Take GeO2 (rutile). Which biaxial strain in the (001) plane gives it an in-plane stress of 3.35 GPa, to within 0.80 GPa? We'll find out by running revTPSS in VASP 6.6.1. Runs are possible at -2, -1, +1 and +2 %. That's the full list.

We start at -2 %. That gives -8.59 GPa.

So far the value is too low. We know that more stretching needs more tensile stress. So the next setting is +1 %. It gives 3.68 GPa.

This one is within the tolerance. So we are finished. It took two runs.